**Ta (bcc): share of Ta replaced by Mo required for a specified density of states near the Fermi level**

This search looks for the share of Ta replaced by Mo that brings the density of states near the Fermi level of Ta (bcc) to 1.223 states/eV per atom, to within 0.005 states/eV per atom, using PW91 calculations in FLEUR. Before these calculations, all structures had been relaxed with PBE. The set of permitted settings is limited to 0, 3.12, 6.25 and 12.5 %.

A first calculation at 0 % gives 1.324 states/eV per atom.

With the first run at an end of the range and its value too high, only one direction is left to explore. The workflow continues with 6.25 %: 1.259 states/eV per atom.

The linear estimate from the last two runs is about 9.7 %. The run at 12.5 %, the closest available setting, gives 1.220 states/eV per atom.

With this result inside the tolerance, the workflow finishes after three runs.